Determination of the biaxial strain in the (100) plane at which MgCoO2 (Cm) attains a prescribed volume per atom

It is asked at which biaxial strain in the (100) plane the volume per atom of MgCoO2 (Cm) reaches 11.989 Å³, within 0.010 Å³. The question is answered by calculations with PBE in VASP 6.6.1. The settings open to calculation are restricted to -1, -0.5, 0, +0.5 and +1 %.

The starting point is 0 %, for which 11.932 Å³ is found. The value obtained so far is too low. Since stretching a crystal usually gives it more volume, the next run is made at +1 %, which gives 12.043 Å³. A straight line through the last two runs reaches the target at about +0.51 %. The nearest available setting is +0.5 %, which gives 11.987 Å³. This is within the tolerance, and the search ends.

The complete set of runs discussed above is given in the table that follows, arranged in the order of execution.

```
strain (%)  volume per atom (Å³)
0                         11.932
1                         12.043
0.5                       11.987
```